Candidates among films that contain copper for a set maximum atomic spin moment

PBEsol calculations in VASP are run on 10 films that contain copper, one at a time, until one shows a maximum atomic spin moment of 2.92 μB within 0.06 μB. Known mean nearest-neighbour distances from earlier calculations, one per candidate:

| candidate | crystal structure | film | mean nearest-neighbour distance (Å) |
|---|---|---|---|
| Co3Cu2Si4(110) | – | 11 Å, Cu at the surface | 2.25 |
| Al2CoCu(110) | P4/mmm | 6.1 Å | 2.45 |
| AlCo2Cu2(110) | Imm2 | 4.1 Å | 2.39 |
| MnAl2Cu(110) | P4/mmm | 5.9 Å | 2.54 |
| Ni2Cu2Rh(001) | – | 12 Å, Rh at the surface | 2.47 |
| AlCoCuIr(110) | – | 8 Å, Co at the surface | 2.47 |
| Al2CoCu3(11-20) | R-3m | 5.8 Å | 2.33 |
| CuSnO2(100) | I4mm | 3.8 Å | 1.97 |
| NiCu2(110) | – | 8 Å, Ni at the surface | 2.40 |
| CoCu3Ag(010) | Imm2 | 7.2 Å | 2.49 |

Earlier calculations on films that contain copper show mean nearest-neighbour distances and maximum atomic spin moments rising mostly together: a larger mean nearest-neighbour distance tends to come with a larger maximum atomic spin moment. The search relies on this. The search starts with Al2CoCu3(11-20), which yields 1.24 μB. To raise the value, the next choice has a larger mean nearest-neighbour distance: MnAl2Cu(110), with 2.54 Å, giving 2.90 μB. This crystal is the match, and the search concludes.